A target minimum direct gap of 6.944 eV for LiH2N (I-4), within 0.040 eV, is approached by varying the pressure, with each run computed using GLLB-SC in GPAW. The crystal structures were not relaxed in these calculations but taken from a prior relaxation with PBEsol. No settings other than 0, 2, 4 and 6 GPa were available for the calculations.

The first run, at 0 GPa, gives 6.599 eV.

The value from the first run at an extreme setting was found to be too low, which left settings on one side only. 4 GPa was taken next and gave 7.034 eV.

The target is bracketed by the runs at 0 GPa and 4 GPa. An intermediate setting, 2 GPa, gives 6.843 eV.

No setting meets the tolerance. The neighbouring settings 2 GPa and 4 GPa give results either side of the target of 6.944 eV, but neither lies close enough. The nearer is 4 GPa, with 7.034 eV, and a straight line between the two results reaches 6.944 eV at about 3.1 GPa.